We asked at which biaxial strain in the (001) plane the density of FeCoNiPd (P2/m) reaches 9.636 g/cm³, to within 0.010 g/cm³, and answered this with PBEsol calculations in GPAW 26.7.0. Only the settings -0.5, 0, +0.5 and +1 % are accessible in these calculations.

The first run, at 0 %, gives 9.767 g/cm³.

At this point the value is too high. It is known that stretching a crystal usually lowers its density. Following this, we chose +1 %, which gives 9.630 g/cm³.

This is within the tolerance, so the search is complete.

By interpolation between the runs, the exact value of 9.636 g/cm³ corresponds to about +0.956 %.